## A band gap to order: choosing from crystals of three elements

I had 9 crystals of three elements and wanted one with a band gap of 2.4 eV, give or take 0.1 eV. Using PBEsol in GPAW, I calculated the band gap for one candidate after another. The geometries were relaxed beforehand, using HSE06. Each candidate's mean atomic mass was available before the search:

| candidate | structure | mean atomic mass (u) |
|---|---|---|
| ScVO4 | I4_1/a | 26.65 |
| Sr2MgSb2 | Cmc2_1 | 88.61 |
| Al3BP4 | Amm2 | 26.96 |
| NbAlO4 | P2_12_12 | 30.65 |
| B2SbAs | P-4m2 | 54.58 |
| BeCN2 | I-42d | 12.26 |
| ZrGe2O6 | P-31m | 36.94 |
| Al3GaP4 | Amm2 | 34.32 |
| MgGeSb2 | I-42d | 85.11 |

To pick the next candidate, I leaned on a pattern seen in earlier results for crystals of three elements: where the mean atomic mass is higher, the band gap is mostly smaller.

The search opens with Al3GaP4, whose band gap turns out to be 1.5 eV. The value is too low, so the next candidate has a lower mean atomic mass: BeCN2, at 12.26 u, giving 3.9 eV. By a straight line through the last two points, the target should lie at a mean atomic mass near 26.05 u. I chose ScVO4 (26.65 u) and got 2.4 eV. That meets the target of 2.4 eV, so this crystal is the one.